Reaching a target volume per atom in Si3Ge2Sn3C4 (P3m1) by varying the pressure

We want the pressure at which Si3Ge2Sn3C4 (P3m1) has a volume per atom of 15.6 Å³. A deviation of up to 0.1 Å³ is acceptable. The calculations use PET-MAD-S 1.6 in UPET 0.3.1. Runs are available only at 0, 5, 10 and 20 GPa.

First run: at 20 GPa, the result is 14.2 Å³.

So far the value is too low. We know that pressure lowers the volume per atom. The search therefore moves to 10 GPa. The result is 15.1 Å³.

A linear estimate from the last two runs points to about 4.4 GPa. The closest setting we can use is 5 GPa. The result there is 15.6 Å³.

At 5 GPa the result is 15.6 Å³, close enough to 15.6 Å³. We stop here, after three runs.